The target is a maximum gap near the Fermi level of 0.50 eV, within 0.10 eV, and the candidates are 10 point defects in crystals that contain indium. Calculations with HSE06 in the unnamed plane-wave code are run for one of them at a time. Earlier calculations give the distance to the site's neighbours of each candidate, as listed below.

```
candidate   crystal structure                      defect  mean distance to neighbours (Å)
In2S3                    R-3c                       25% Y                             2.73
InAgO2                   R-3m  Ga-doped, cell of 28 atoms                             2.03
GaInO3               P6_3/mmc                    7.14% Al                             1.87
CuInS2                  I-42d   W-doped, cell of 40 atoms                             2.32
Ba2In2O5                 Ima2  Zn-doped, cell of 36 atoms                             2.19
In3AgP2Se2              P-4m2  Tl-doped, cell of 32 atoms                             2.60
In2Ge2O7                 C2/m                      10% Si                             1.63
InAg2BSe4                 I-4  Ga-doped, cell of 32 atoms                             2.45
Na3InP2O8                C2/m  Ge-doped, cell of 56 atoms                             1.75
InAs              zinc blende  Zr-doped, cell of 54 atoms                             2.63
```

In earlier results for point defects in crystals that contain indium, the distance to the site's neighbours and the maximum gap near the Fermi level mostly move in opposite directions: a larger distance to the site's neighbours tends to come with a smaller maximum gap near the Fermi level. This informs which candidate we take. The search begins with Ga-doped InAgO2, whose maximum gap near the Fermi level turns out to be 1.66 eV. Too high. The next candidate, W-doped CuInS2, has a larger distance to the site's neighbours of 2.32 Å and gives 0.58 eV. The calculation for W-doped CuInS2 gives 0.58 eV, close enough to 0.50 eV, and we stop after two runs.